The question to be answered is which of 9 sheets that contain sulfur has an electron affinity of 5.2 eV, within 0.1 eV. The electron affinity is calculated for one candidate at a time with PBEsol+D3 in GPAW. All structures used here had been relaxed beforehand, with PBE+D3(BJ). The table below lists the band gap of the candidates, taken from earlier calculations.

| candidate | form | band gap (eV) |
|---|---|---|
| GeS2 | single layer | 1.392 |
| SiS2 | 2 layers | 3.095 |
| GaS | 4 layers | 1.624 |
| SnS2 | single layer | 1.529 |
| SnSeS | 3 layers | 0.751 |
| In2SeS | 2 layers | 1.070 |
| Sb2S3 | 2 layers | 0.934 |
| BiSbS3 | single layer | 1.136 |
| Ga3SeS2 | 2 layers | 1.711 |

Among sheets that contain sulfur, a larger band gap has mostly been found to go with a smaller electron affinity. The choice of candidates is guided accordingly.

The first candidate chosen is Ga3SeS2. Its electron affinity is calculated as 4.0 eV. As the result is too low, SnSeS is taken next, its band gap of 0.751 eV being smaller. The calculation gives 5.2 eV. The search is concluded here, as this crystal gives the required value.